# Formation energy across crystals that contain molybdenum and the search for a target value

The task is to pick out, from 14 crystals that contain molybdenum, a crystal whose formation energy is -0.383 eV/atom within 0.070 eV/atom. Each candidate is calculated in turn with rVV10, using VASP.

We already have the mean nearest-neighbour distance of each candidate from earlier calculations. I have listed them here:

| candidate | mean nearest-neighbour distance (Å) |
|---|---|
| NbMoSe3S (P3m1) | 2.56 |
| HfMoN2F2 (P-4m2) | 2.19 |
| ReMoTe3S (P3m1) | 2.66 |
| WMoTe4 (P-6m2) | 2.77 |
| NbMoS4 (C2/m) | 2.45 |
| VMoCl6 (P-31m) | 2.41 |
| ReMo3Te4S4 (P3m1) | 2.58 |
| Mo4Te7Se (P3m1) | 2.74 |
| TaMo2CN2 (P-6m2) | 2.22 |
| MoGePbO6 (P312) | 2.01 |
| BaMoGeO6 (P312) | 2.03 |
| MoTeSe (P6_3mc) | 2.65 |
| WMoTeS3 (P2_1/m) | 2.49 |
| ReMoSe4 (P-6m2) | 2.57 |

What helps here is that, for crystals that contain molybdenum, earlier results show a larger mean nearest-neighbour distance mostly going with a higher formation energy. I picked candidates on that basis.

First came MoGePbO6. Its formation energy came out at -1.827 eV/atom.

That is too low, so the next candidate has a larger mean nearest-neighbour distance: WMoTeS3, with 2.49 Å. It gave -0.690 eV/atom.

From the two latest results, a straight line suggests a mean nearest-neighbour distance of roughly 2.62 Å. Among the remaining candidates, MoTeSe is closest with 2.65 Å. Its result was -0.357 eV/atom.

Since that is close enough to -0.383 eV/atom, this crystal is the one the search was meant to find, and the search ends after three runs.